# Finding the biaxial strain in the (001) plane that gives CuO (P4_2/mmc) a chosen volume per atom

Suppose we need the volume per atom of CuO (P4_2/mmc) to be 10.505 Å³, within 0.030 Å³. We find the biaxial strain in the (001) plane that achieves this by calculating with CHGNet 0.3.0 in the chgnet package at one setting after another. Only a fixed set of settings is available for the runs, namely -4.5, -3, -1.5 and 0 %.

Our first calculation is at 0 %. The result is 11.116 Å³. The result so far is too high. Since stretching a crystal usually gives it more volume, the next setting should lie on the side that corrects this, so we ran -3 %, which gave 10.736 Å³. A straight line through the last two runs reaches the target at about -4.8 %. The nearest available setting is -4.5 %, which gives 10.524 Å³. The result at -4.5 %, 10.524 Å³, is within the tolerance, so we stop here.